Which of 11 crystals that contain aluminium has an effective electron mass of 0.335 mₑ, within 0.010 mₑ? The effective electron mass is determined for one candidate at a time with GPAW 26.7.0 using r2SCAN.

Previous calculations have established the minimum direct gap for each candidate, and the table that follows gathers these results.

| candidate | structure | minimum direct gap (eV) |
|---|---|---|
| AlGa3P4 | P-43m | 2.0 |
| AlIn3N4 | C2/m | 1.7 |
| GaAlSb2 | Pmc2_1 | 0.8 |
| Al6SbAs3P2 | Cm | 1.9 |
| Y2AlIn3N6 | Amm2 | 1.2 |
| NaAlTeS | Pmm2 | 0.9 |
| MgAl2Se4 | spinel | 2.3 |
| Al3B5N8 | Cm | 3.9 |
| ZrAl2PbO6 | I-42m | 3.1 |
| Na3AlP2 | Ibam | 2.2 |
| NaMg2AlSe4 | I-42m | 3.2 |

Since earlier results for crystals that contain aluminium show that those with a larger minimum direct gap mostly have a larger effective electron mass, the minimum direct gap of each candidate offered a guide to where its effective electron mass would lie. The first calculation, for AlIn3N4, returns 0.140 mₑ. Because the last value is too low, MgAl2Se4 is chosen next for its larger minimum direct gap of 2.3 eV, yielding 0.355 mₑ. Joining the last two results by a straight line suggests a minimum direct gap near 2.2 eV. The nearest remaining candidate is Na3AlP2, with 2.2 eV, for which the result is 0.492 mₑ. With Na3AlP2 the search moves away from the target, which indicates that the minimum direct gap alone does not decide the outcome. Because the last value is too high, Al6SbAs3P2 is chosen next for its smaller minimum direct gap of 1.9 eV, yielding 0.329 mₑ. As this result meets the target within the tolerance, this crystal is the one being looked for, and the search was complete after four runs.